The band gap of SiO2 (Fd-3m) was calculated with GPAW 26.7.0 at the r2SCAN level for several values of the strain along [001] under uniaxial stress, until a value of 6.044 eV was reached within 0.004 eV. Runs can be performed only at the settings 0, +1.2, +2.4 and +3.6 %, and no intermediate values are accessible.

A first run at +3.6 % gave 5.965 eV. The first run was performed at an end of the range of settings and fell short of the target. The remaining candidates therefore lay on one side only, and the calculation was repeated with +1.2 %, giving 6.030 eV. The result moved toward the target without reaching it. A run at 0 %, further in the same direction, gave 6.045 eV. The deviation from the target of 6.044 eV is smaller than the tolerance, and the search was stopped at this point. Interpolation between the runs places a value of exactly 6.044 eV at about +0.08 %.